Calculations with FLEUR MaX-R8.1 at the LDA level are used to find the pressure at which BaLiF3 (cubic perovskite) has a band gap of 6.668 eV ± 0.005 eV. The calculations use structures previously relaxed with PBEsol. The data set contains runs at 0, 2, 4, 6 and 8 GPa and at no other settings.

The search starts at 8 GPa, which gives 6.696 eV. 4 GPa is run second. The first run used an extreme setting and gave too high a value, which leaves only settings on one side. The value for 4 GPa is 6.654 eV. Fitting a straight line to the last two results puts the target near 5.3 GPa. The run at 6 GPa, the closest available setting, gives 6.677 eV. The search ends without a match. The target 6.668 eV lies between the results for the adjacent settings 4 GPa and 6 GPa, and both are outside the tolerance. 6 GPa comes closest (6.677 eV). A straight line between the two results gives about 5.2 GPa.